I looked for one of 13 crystals of space group P4/mmm with a maximum zone-centre phonon frequency without LO shift of 503.9 cm⁻¹ within 20.0 cm⁻¹, calculating the candidates one by one with PBEsol in the unnamed plane-wave code.

The mean atomic mass of every candidate is already known and is listed below.

```json
[
  {"candidate": "Ta3Al5", "mean atomic mass (u)": 84.72},
  {"candidate": "CaGe3Se2S2", "mean atomic mass (u)": 60.00},
  {"candidate": "Ca2Ni2O5", "mean atomic mass (u)": 30.84},
  {"candidate": "Ta2PtW", "mean atomic mass (u)": 185.20},
  {"candidate": "BaSrTa2O6", "mean atomic mass (u)": 68.28},
  {"candidate": "TiTa3Ru2", "mean atomic mass (u)": 132.14},
  {"candidate": "Zn2CdCu", "mean atomic mass (u)": 76.68},
  {"candidate": "NbRu", "mean atomic mass (u)": 96.99},
  {"candidate": "FePt", "mean atomic mass (u)": 125.46},
  {"candidate": "TiTa2Al", "mean atomic mass (u)": 109.19},
  {"candidate": "SrFeO2", "mean atomic mass (u)": 43.87},
  {"candidate": "Mn4FeCo3", "mean atomic mass (u)": 56.55},
  {"candidate": "TiTa2Mo3", "mean atomic mass (u)": 116.27}
]
```

I chose candidates with one trend in mind: in earlier results for crystals of space group P4/mmm, those with a higher mean atomic mass tend to have a lower maximum zone-centre phonon frequency without LO shift.

CaGe3Se2S2 was calculated first and gave a maximum zone-centre phonon frequency without LO shift of 280.8 cm⁻¹.

That is too low, so the next candidate had a lower mean atomic mass: Ca2Ni2O5, at 30.84 u. It gave 601.5 cm⁻¹.

A straight line through the last two results puts the target at a mean atomic mass of about 39.71 u. Of those left, SrFeO2 comes nearest with 43.87 u, and it gave 500.0 cm⁻¹.

This crystal fits the target, so no further candidates needed checking.